Exercise: at which pressure does the density of ZrPbAsN (P3m1) reach 7.69 g/cm³, within 0.02 g/cm³? Calculations with LDA in CP2K 2026.2 answer this. We may compute the crystal at 0, 1, 2 and 4 GPa and at no other setting.

The first run, at 0 GPa, gives 7.58 g/cm³.

Because pressure raises the density, a result that is too low calls for 1 GPa next. It gives 7.70 g/cm³.

This lies within the tolerance, so the search ends after two runs.